## Screening crystals that contain boron for their volume per atom

Using MACE-MPA-0 in MACE, we calculate the volume per atom of 9 crystals that contain boron one by one until a value of 19.45 Å³, within 0.50 Å³, is found. Before the search begins, the mean atomic mass is known for all candidates. The values are listed below.

| candidate | mean atomic mass (u) |
|---|---|
| Cd6B2C3O3 (Pmm2) | 56 |
| HfMoB4 (Pmmm) | 53 |
| GaB5Sb5As (Cm) | 67 |
| MnFeB2 (Pmc2_1) | 33 |
| GaB5As6 (Pmm2) | 48 |
| FeCoNi2B4 (Cm) | 34 |
| Ta8BC3 (P422) | 125 |
| VBC2 (R3m) | 21 |
| Al3BSb2As2 (Pmm2) | 61 |

To guide the choice, we rely on earlier results for crystals that contain boron: in these, a higher mean atomic mass is mostly found together with a larger volume per atom. For GaB5As6, the first candidate, the calculation yields 15.06 Å³. To raise the value, the next candidate is GaB5Sb5As, with a higher mean atomic mass, namely 67 u. Its result is 19.33 Å³. This crystal therefore meets the target of 19.45 Å³ within the tolerance, and the search ends after two runs.